Calculations with r2SCAN, run in GPAW, can tell us at which biaxial strain in the (110) plane the Fermi velocity of Mn2Al (I4/mmm) comes to 2.23 ×10⁵ m/s, within a tolerance of 0.01 ×10⁵ m/s. It helps to keep in mind that the calculations cover just -1, -0.5, 0, +0.5 and +1 %, and nothing beyond these settings.

The search opens at +0.5 %, with a result of 2.25 ×10⁵ m/s.

Since the result lies above the target and one run says nothing about the trend, a second run follows at +1 %. The result is 2.23 ×10⁵ m/s. This run, at +1 %, gives 2.23 ×10⁵ m/s and meets the target. In all, two runs were needed.